Pressure as a means of setting the electronic permittivity of Cs2SrV4O12 (P4/mmm)

At what pressure does the electronic permittivity of Cs2SrV4O12 (P4/mmm) reach 3.33, within 0.01? We answer this with PBEsol calculations in Quantum ESPRESSO. Runs are limited to 0, 1.5, 3 and 6 GPa, and no intermediate settings are available.

Starting at 3 GPa, we obtain 3.44. As the result is too high and the direction of change is not yet known, a second calculation follows at 1.5 GPa. It yields 3.39. Drawing a straight line through the two most recent points gives about -0.3 GPa for the target. The closest setting we can use is 0 GPa, and it yields 3.33. The result is within the tolerance of the target value, so no further runs are needed.